The task: find the pressure at which TaNb4N5 (R-3m) has a volume per atom of 10.50 Å³, within 0.02 Å³. We use PET-OMAD-S in UPET for each run. Only a fixed set of settings can be run: 0, 3, 6 and 12 GPa.

The first run, at 6 GPa, gives 10.32 Å³. With the value too low, we look to what we know: pressure lowers the volume per atom. This points to 3 GPa, which gives 10.41 Å³.

A straight line through the last two points meets the target at roughly 0.0 GPa. So we try 0 GPa next. The result is 10.50 Å³. This is close enough to the target of 10.50 Å³, and we stop after three runs.

The table below lists all of these runs, in the order they were made.

| pressure (GPa) | volume per atom (Å³) |
|---|---|
| 6 | 10.32 |
| 3 | 10.41 |
| 0 | 10.50 |